Using PET-OMat-S+D3(BJ) in UPET, we go through 11 crystals of space group Cm that contain sulfur one at a time, looking for a density of 3.238 g/cm³ within 0.200 g/cm³.

For each candidate we already know the mean atomic mass, shown in the table below.

| candidate | mean atomic mass (u) |
|---|---|
| Sb4Te3S3 | 97 |
| GaIn5Se4S2 | 85 |
| InBi2SbS6 | 85 |
| Mg3HgSe2S2 | 62 |
| BiSbSe2S | 104 |
| Al8Se5S3 | 44 |
| WMo2Se2S4 | 74 |
| WMoS4 | 68 |
| Al3Se2S | 45 |
| W2Se3S | 106 |
| Bi3SbTe5S | 142 |

Earlier results for crystals of space group Cm that contain sulfur show that those with a higher mean atomic mass mostly have a higher density. We use this to guide the choice. The first candidate, InBi2SbS6, comes out at 5.944 g/cm³. The value is too high. Going to a lower mean atomic mass, the next candidate is Al8Se5S3 at 44 u, giving 3.133 g/cm³. So this is the crystal we wanted, and the search ends here.